Out of 12 crystals that contain gallium, which one has a shear modulus of 25.1 GPa, within 1.0 GPa? We calculate shear modulus one candidate at a time with PET-MAD-S 1.6 in UPET. The table below collects the volume per atom of the candidates, as found in earlier calculations.

\begin{tabular}{lr}
\hline
candidate & volume per atom (Å³) \\
\hline
Ga5Sb4P (I-4) & 26.9 \\
Ga7AsP6 (Cm) & 20.6 \\
AlGaInAs2P (Cc) & 23.7 \\
Al3Ga3BiSb3As2 (Cm) & 27.3 \\
La2Al3Ga3Pd3Pt (P3m1) & 18.4 \\
Y3GaP4 (Pm-3m) & 22.2 \\
LaGaPt2Ge (Pmm2) & 19.5 \\
Al3GaInSb5 (Imm2) & 30.5 \\
Mg4Ga2Ag2Se7S (Pm) & 25.2 \\
Ga2In4Sb3As2P (C2) & 28.9 \\
GaAlP2 (P-4m2) & 20.4 \\
Ga2In4Sb3As3 (C2) & 29.5 \\
\hline
\end{tabular}

For crystals that contain gallium, a larger volume per atom has mostly gone with a lower shear modulus in earlier results, so that's a useful guide here.

First up is AlGaInAs2P: 37.3 GPa.

Since the result is above the target, we pick Al3Ga3BiSb3As2 with its larger volume per atom of 27.3 Å³. That gives 31.4 GPa.

The value being too high, the search turns to Ga2In4Sb3As3, which has a larger volume per atom (29.5 Å³). Its calculated value is 26.2 GPa.

A straight line through the last two results puts the target at a volume per atom of about 30.0 Å³. The closest remaining candidate is Al3GaInSb5, at 30.5 Å³, and it gives 25.0 GPa.

That's within the tolerance of the target, so we have found our crystal.